**A screen of crystals that contain hydrogen for a desired refractive index**

This section seeks, among 8 crystals that contain hydrogen, a crystal whose refractive index equals 1.560 to within 0.030, with each candidate calculated in turn using PBEsol as implemented in Quantum ESPRESSO. The geometries were not relaxed anew here, but taken from an earlier relaxation with PBE.

Previous calculations supply the band gap of all candidates considered here, which are listed in the following table.

| candidate | structure | band gap (eV) |
|---|---|---|
| CdHClO | P6_3mc | 2.312 |
| AsH4F | P6_3mc | 4.983 |
| H4NF | P6_3mc | 6.075 |
| Li2PtH4 | I4/mmm | 1.800 |
| NaHO | Cmcm | 2.757 |
| NaLiPtH4 | I-4m2 | 2.093 |
| CdHSeCl | P6_3mc | 1.579 |
| Na2PtH4 | I4/mmm | 2.063 |

Previous results for crystals that contain hydrogen suggest an opposing trend: where the band gap is larger, the refractive index is mostly lower, and the search draws on this.

1. The first candidate is NaLiPtH4, and its refractive index is calculated to be 2.003.
2. Because the value exceeds the target, AsH4F is tried next, since its band gap of 4.983 eV is larger. It returns 1.284.
3. This falls short of the target, and the search therefore turns to a crystal with a smaller band gap, namely NaHO (2.757 eV). Its result is 1.544.

The search therefore ends with this crystal, which matches the target of 1.560 after three runs.